This section searches 12 antimony-doped crystals for a substitution energy of 0.4 eV, within 0.1 eV. Each candidate is calculated in turn with PBEsol in CP2K. The table shows the distance to the site's neighbours for each candidate. These values were obtained in earlier calculations.

```
candidate,crystal structure,defect,mean distance to neighbours (Å)
Hf2Sn2TeS7,Cm,"Sb-doped, cell of 24 atoms",2.6500
SiGe2Sn,R3m,"Sb-doped, cell of 28 atoms",2.6774
LaSn3,Cu3Au type,"Sb-doped, cell of 32 atoms",3.4147
AgSnSe2,R-3m,"Sb-doped, cell of 28 atoms",2.8962
Si7Ge,P-42m,"Sb-doped, −2.25% biaxial strain in the (001) plane, cell of 32 atoms",2.5628
Ge3Sn,R3m,"Sb-doped, +0.5% biaxial strain in the (0001) plane, cell of 28 atoms",2.7195
Pt3SiGe,Cmcm,"Sb-doped, cell of 30 atoms",2.6906
Si2Ge3Sn,P3m1,"Sb-doped, cell of 24 atoms",2.6567
Cd3Hg3Te4Se2,Cm,"Sb-doped, cell of 24 atoms",2.7649
Se,C2,"Sb-doped, +2% biaxial strain in the (11-20) plane, cell of 24 atoms",2.7269
Ba4Bi3,I-43d,"Sb-doped, cell of 28 atoms",3.6547
TiPdGe,P-62m,"Sb-doped, cell of 27 atoms",2.7049
```

Within antimony-doped crystals, the substitution energy is mostly lower where the distance to the site's neighbours is larger. This rule from earlier results directs the search.

Sb-doped Pt3SiGe is calculated first. It gives 1.0 eV.

Too high a value calls for a larger distance to the site's neighbours. The next candidate is Sb-doped AgSnSe2, at 2.8962 Å. The result is 0.4 eV.

The target of 0.4 eV is reached within the tolerance. This crystal is the answer, found after two runs.